### Screening crystals of space group P6_3/mmc that contain oxygen for a target minimum direct gap

Task: among 14 crystals of space group P6_3/mmc that contain oxygen, locate one whose minimum direct gap lies within 0.1 eV of 5.3 eV. Each candidate gets its own G0W0@PBE calculation in VASP 6.6.1. Before these calculations, another method, PBEsol, relaxes the crystal structures.

For guidance we list the known mean atomic mass of each candidate:

| candidate | mean atomic mass (u) |
|---|---|
| ScAuO2 | 68.5 |
| AlAgO2 | 41.7 |
| InAgO2 | 63.7 |
| YAgO2 | 57.2 |
| CsInO2 | 69.9 |
| YAuO2 | 79.5 |
| CoAgO2 | 49.7 |
| ScBiO3 | 60.4 |
| ScGaO3 | 32.5 |
| KO | 27.5 |
| LiO | 11.5 |
| GaAgO2 | 52.4 |
| LaScO3 | 46.4 |
| LiYO2 | 32.0 |

The choice follows a trend from earlier results: in crystals of space group P6_3/mmc that contain oxygen, the mean atomic mass and minimum direct gap mostly move in opposite directions, so a higher mean atomic mass points to a smaller minimum direct gap. Starting candidate ScGaO3. Result: 4.8 eV. The result lies below the target. Next is KO, whose mean atomic mass is lower (27.5 u), and it yields 5.1 eV. That is too low, so we move to a crystal with a lower mean atomic mass: LiO, at 11.5 u. It gives 5.3 eV. This crystal fits 5.3 eV, so the search closes after three runs.